Calculations (PBEsol, GPAW) are used to find at which pressure the minimum direct gap of Na3LiZn2S4 (Imm2) equals 1.794 eV, to within 0.020 eV. Runs are possible only at the following settings: 0, 5, 10 and 20 GPa.

Run 1, at 0 GPa: 1.572 eV.

With the first value too low and the first setting already at the edge of the range, all remaining candidates lie on one side. The run at 10 GPa followed, giving 1.782 eV. This is within the tolerance, and the search ends.